**Pressure needed to reach a target lattice parameter a in YNiSb (half-Heusler)**

Using PBEsol in VASP 6.6.1, we determine at which pressure the lattice parameter a of YNiSb (half-Heusler) comes to 6.270 Å, within 0.003 Å. The runs were limited to 0, 1, 2 and 3 GPa, and any answer has to be chosen from among these settings.

The search starts at 1 GPa, and the value there is 6.251 Å. Because pressure usually shortens the lattice parameters, a result that is too low tells us which side to search on. The next run uses 0 GPa and gives 6.271 Å. Since this lies within the tolerance, the search is finished. If one interpolates between the calculated points, 6.270 Å itself would be reached near 0.05 GPa.